Among 13 crystals that contain niobium, one is sought whose formation energy equals −0.5277 eV/atom to within 0.0500 eV/atom. Calculations with r2SCAN in VASP are made for a single candidate at a time. The candidates and their mean nearest-neighbour distance, as obtained in earlier calculations, are tabulated below.

```
candidate,structure,mean nearest-neighbour distance (Å)
NbMoN2,P-3m1,2.190
TaNbCN,R-3m,2.194
Nb2SnC,P6_3/mmc,2.396
NbAlO4,P2_1/c,1.913
Hf2TaNbSi4,Pmmm,2.632
TaNbW2Si6Ge2,Pm,2.639
NbPtIrW5,Pmm2,2.572
Hf2TiNbS8,Cmm2,2.418
HfTa2Nb2Ge5,R3m,2.614
NbMoB4,P6/mmm,1.993
TaNb2VN4,Pmm2,2.172
TaNbAl12Mo2,Pmmm,2.684
Ti3Nb2Ru5,P2/m,2.669
```

Among crystals that contain niobium, a larger mean nearest-neighbour distance has mostly gone with a higher formation energy in earlier results. This trend is used to choose which candidate to try.

1. A first calculation, for NbPtIrW5, returns −0.0620 eV/atom.
2. Since the result is above the target, Nb2SnC is chosen next for its smaller mean nearest-neighbour distance of 2.396 Å. Its result is −0.5191 eV/atom.

The result is within tolerance of the target, which identifies this as the crystal sought.